### Density of crystals of space group R-3m: selection of a candidate

The density of 14 crystals of space group R-3m is calculated one candidate after another with PBE+D3 in CP2K, until one is within 0.1 g/cm³ of 3.8 g/cm³.

Each candidate is listed below with its known mean atomic mass.

```
candidate,mean atomic mass (u)
Sb2S3,68
Cd2SeS,84
Sb,122
Ba2In2HgO6,73
Ba2Al2HgO6,57
Ba2Ga2HgO6,65
LaCuO2,59
KLuS2,70
Sb2Te3,125
MgAl2N2,21
In,115
Ag2PSe,81
NaAgCl2,50
SiSn,73
```

The choice was guided by earlier results for crystals of space group R-3m, in which a higher mean atomic mass mostly comes with a higher density. The first calculation is for Sb2S3 and gives 4.6 g/cm³. Because the result is too high, NaAgCl2 is calculated next, as its mean atomic mass of 50 u is lower. It gives 3.8 g/cm³. With this result the search is complete: this crystal is the one required.